Setting the density of MoN (NiAs type) through the biaxial strain in the (0001) plane

For MoN (NiAs type), I look for the biaxial strain in the (0001) plane at which the density comes to 8.62 g/cm³, within 0.02 g/cm³, using SevenNet-0 in SevenNet. I can run the calculations at 0, +1.5, +3 and +4.5 % and at no other settings.

At 0 %, the first run comes out at 8.97 g/cm³.

The value so far is too high. Since stretching a crystal usually lowers its density, I move to +3 %, which gives 8.63 g/cm³. That result is close enough to 8.62 g/cm³, and the search ends after two runs.